Objective: find the biaxial strain in the (001) plane at which the effective electron mass of SrCaHf2O6 (I-42m) reaches 1.04 mₑ within 0.01 mₑ. Each run is a PBEsol calculation in SIESTA. Structures used in these calculations had been relaxed with r2SCAN. Runs are available only at the following settings: -3.6, -2.4, -1.2 and 0 %.

The first run is made at −2.4 % and gives 0.93 mₑ. Result too low. To establish the direction, the next run is at −3.6 %: 1.04 mₑ. The tolerance is met. No further runs are made.